### Which of the crystals that contain cadmium meets a Young's modulus target

Question: which of 14 crystals that contain cadmium has a Young's modulus of 183 GPa, within 3 GPa? The Young's modulus is calculated for one candidate at a time with PET-OMAD-S in UPET. Earlier calculations give the following volume per atom for the candidates.

| candidate | volume per atom (Å³) |
|---|---|
| Zn2Cd2HgSe3S2 (Cm) | 24.32 |
| CdPb4Te5 (I4/m) | 32.09 |
| Sc4Zn4Cd2PdPt (Cm) | 17.31 |
| Mg4CdS5 (I-4m2) | 22.96 |
| CdPb2S3 (P-3m1) | 23.56 |
| MgCdO2 (P4/mmm) | 11.55 |
| CdGeAs2 (Aem2) | 25.18 |
| ZnCd3Te4 (P3m1) | 32.67 |
| MgIn4CdSe8 (F-43m) | 26.00 |
| In2CdSe4 (I-4) | 28.21 |
| CdHgS2 (R3m) | 25.02 |
| Cd3Cu3P4 (P-43m) | 18.22 |
| Cd6TeSe5 (R3) | 29.09 |
| V2ZnCdO7 (C2/m) | 12.91 |

The choice of candidate relies on earlier results for crystals that contain cadmium, in which a larger volume per atom mostly came with a lower Young's modulus.

Run 1: Sc4Zn4Cd2PdPt. Result 117 GPa. A smaller volume per atom should raise the result. Candidate MgCdO2 (11.55 Å³) gives 182 GPa. That matches the target within tolerance. The search ends with this crystal.